**Searching crystals of space group P-3m1 for a wanted minimum direct gap**

Among 16 crystals of space group P-3m1, which one reaches a minimum direct gap of 0.870 eV, within 0.100 eV? We calculate the minimum direct gap with PBEsol in GPAW 26.7.0, candidate by candidate. Earlier calculations give the formation energy of each candidate. The table lists these values.

```
candidate   formation energy (eV/atom)
YIn2N3                         -0.5258
K2AgI3                         -1.1594
Mg3As2                         -0.6041
BaSr2O3                        -2.6886
Ba2SnS3                        -1.5287
Cs2NaF3                        -2.5804
CaBe2As2                       -0.6327
Rb2CuBiCl6                     -1.3051
Cs2NaCl3                       -1.9219
KNaSeO4                        -1.3880
Y2SO2                          -3.3145
Mg2PbSe3                       -0.9866
Ca2HN                          -0.7883
Cs4AuRhC4                       0.1611
Cs2NaBr3                       -1.7997
Cs2NaI3                        -1.5960
```

For crystals of space group P-3m1, formation energy and minimum direct gap tend to move in opposite directions. A higher formation energy mostly means a smaller minimum direct gap. This trend steers the search. We start with Cs2NaBr3. The result is 3.995 eV. We are above the target. We pick a crystal with a higher formation energy. That is Cs4AuRhC4, with 0.1611 eV/atom, and it gives 0.858 eV. This is the crystal we were looking for. Its result matches the target, 0.870 eV.